Using UPET with PET-MAD-S 1.6, we looked for the biaxial strain in the (0001) plane at which TaWSiC (R3m) attains an in-plane stress of 4.740 GPa, accepting results within 0.400 GPa. Runs are available at -2, -1, +1 and +2 % and at no other settings.

Our first calculation was done at +1 %. It yields 2.733 GPa. The value so far is too low. Since more stretching needs more tensile stress, the next run moved to +2 %, which gave 4.524 GPa. This is within the tolerance of the target value, so the search ends here after two runs.